# Crystals that contain sodium: looking for a suitable minimum direct gap

Among 14 crystals that contain sodium, the aim was to find one whose minimum direct gap is 4.67 eV, give or take 0.20 eV. Each candidate was calculated in turn with LDA, using FLEUR MaX-R8.1. I should mention that the crystal structures were relaxed beforehand with PBE, not with the method used here.

The mean atomic mass of every candidate is already known and is listed below.

\begin{tabular}{lrr}
\hline
candidate & structure & mean atomic mass (u) \\
\hline
Na2TaNbO6 & P4/m & 41.58 \\
NaCl & rock salt & 29.22 \\
Na2ZnO2 & P2\_1/c & 28.67 \\
NaAuF4 & I4/mcm & 49.33 \\
NaSnBr2Cl & P4/mmm & 67.39 \\
NaNbO3 & R3m & 32.78 \\
NaMgAs & P4/nmm & 40.74 \\
Na3ScI6 & Fm-3m & 87.53 \\
Na3CuI4 & R-3m & 80.01 \\
Na4AgCl5 & Immm & 37.71 \\
Na3AuI4 & R-3m & 96.69 \\
Na2S & antifluorite & 26.01 \\
NaAlO2 & R-3m & 20.49 \\
Na2TaNbO6 & R-3 & 41.58 \\
\hline
\end{tabular}

Earlier results for crystals that contain sodium show that those with a higher mean atomic mass mostly have a smaller minimum direct gap, and I used that to guide the choice. For NaAuF4, the first candidate, the minimum direct gap came out as 1.94 eV. Being below the target, this pointed towards a lower mean atomic mass, so I took NaAlO2 next, with a mean atomic mass of 20.49 u, and got 4.62 eV. So this is the crystal in question, and the search ended after two runs.